## Which of the films that contain titanium has the desired density of states near the Fermi level?

The aim was to find, among 17 films that contain titanium, a crystal whose density of states near the Fermi level is 0.84 states/eV per atom to within 0.04 states/eV per atom. Each candidate was calculated separately using LDA in GPAW 26.7.0. The table below gives the mean nearest-neighbour distance of the candidates, taken from earlier calculations.

| candidate | crystal structure | film | mean nearest-neighbour distance (Å) |
|---|---|---|---|
| Ti2Ag(001) | I4/mmm | 5.9 Å | 2.80 |
| HfTiN2(11-20) | P-6m2 | 6.0 Å | 2.02 |
| TiO(10-10) | P-62m | 7.1 Å | 1.99 |
| TiTaAl4(010) | Amm2 | 3.9 Å | 2.70 |
| TiSi(010) | Pnma | 3.6 Å | 2.45 |
| YTi2Ga4(101) | I4/mmm | 12.5 Å | 2.62 |
| TiVSi4(001) | P2/c | 8.7 Å | 2.43 |
| TiNbGa2(110) | Pmmm | 11.4 Å | 2.71 |
| TiMoSi4(110) | F222 | 6.0 Å | 2.43 |
| TiWSi4(110) | F222 | 6.0 Å | 2.43 |
| TiCu(110) | P4/mmm | 3.7 Å | 2.46 |
| HfTiSi3Ge(100) | C2 | 4.3 Å | 2.48 |
| TiRu(110) | CsCl type | 8.6 Å | 2.55 |
| TiTaSi2Ge2(110) | F222 | 8.4 Å | 2.53 |
| TiTaSi2(010) | Cmmm | 11.1 Å | 2.55 |
| TiN(001) | rock salt | 4.2 Å | 2.03 |
| TiMo(100) | Cmmm | 10.9 Å | 2.56 |

As a guide, earlier results for films that contain titanium suggest that a larger mean nearest-neighbour distance usually goes with a higher density of states near the Fermi level, and candidates are chosen on that basis. The calculation for TiVSi4(001), the first candidate, gives 0.59 states/eV per atom. That is too low, so the next candidate should have a larger mean nearest-neighbour distance: TiRu(110), at 2.55 Å. It gave 0.73 states/eV per atom. A linear estimate from the last two points places the target near a mean nearest-neighbour distance of 2.64 Å. The closest remaining candidate is YTi2Ga4(101), at 2.62 Å, which yielded 0.82 states/eV per atom. The result agrees with 0.84 states/eV per atom, which identifies this crystal as the one sought.